Problem: find a crystal among 12 crystals that contain zinc with a shear modulus of 33 GPa, within 2 GPa. Method: calculate the shear modulus with SevenNet-l3i5 in SevenNet, candidate by candidate. From earlier calculations we know the mean nearest-neighbour distance of each candidate. These values are collected below.

| candidate | structure | mean nearest-neighbour distance (Å) |
|---|---|---|
| ZnIn2SnO6 | R-3 | 2.11 |
| MgZn4CdO6 | Cm | 2.01 |
| Zn2TeSe | P-4m2 | 2.56 |
| ZnF2 | rutile | 2.06 |
| Mg6ZnO7 | C2/m | 2.12 |
| Zn4CdSnO6 | Cm | 2.04 |
| MgZnSe2 | Cmmm | 2.51 |
| ZnCd3Te2SeS | Pm | 2.60 |
| Mg5Zn3Cd2Te10 | Pm | 2.76 |
| K2MgZnF6 | Fm-3m | 2.20 |
| Zn3CuO4 | Pm-3m | 2.16 |
| ZnAg2SiS4 | Pmn2_1 | 2.27 |

In crystals that contain zinc, as earlier results show, the shear modulus is mostly lower where the mean nearest-neighbour distance is larger. This points to which candidate to take.

We begin with Zn4CdSnO6. Its shear modulus comes out as 20 GPa.

This is too low, so the next candidate should have a smaller mean nearest-neighbour distance: MgZn4CdO6, with 2.01 Å. It gives 35 GPa.

So MgZn4CdO6 is the crystal we were looking for. Its value of 35 GPa meets the target after two runs.